**Finding the strain along [110] under uniaxial stress that gives SnPbTeSe (P4/mmm) a target uniaxial stress**

Goal: a uniaxial stress of 1.3 GPa for SnPbTeSe (P4/mmm), within 0.3 GPa, by varying the strain along [110] under uniaxial stress. All runs use PBEsol in VASP 6.6.1. Each run must use one of the following settings: -2, -1, +1 and +2 %.

A first run at +2 % yields 2.3 GPa. It is known that more stretching needs more tensile stress. As the value so far is too high, -1 % is chosen next and yields -1.4 GPa. The last two runs give a linear estimate of about +1.2 %, so the next run is at +1 %, the nearest available setting. It gives 1.2 GPa. The tolerance is met, which completes the search after three runs.